For InBP2 (R3m), I searched for the biaxial strain in the (0001) plane that gives a volume per atom of 16.710 Å³ within 0.040 Å³, using LDA in CP2K 2026.2. The setting can only take the values -3.6, -2.4, -1.2 and 0 %.

I began at 0 % and got 17.552 Å³. The last value is too high, and stretching a crystal usually gives it more volume. The next setting is therefore -1.2 %, with a result of 17.249 Å³. The last two runs, joined by a straight line, reach the target at roughly -3.3 %. At -3.6 %, the nearest possible setting, the result is 16.726 Å³. That is close enough to 16.710 Å³ to be within the tolerance, so no further runs are needed.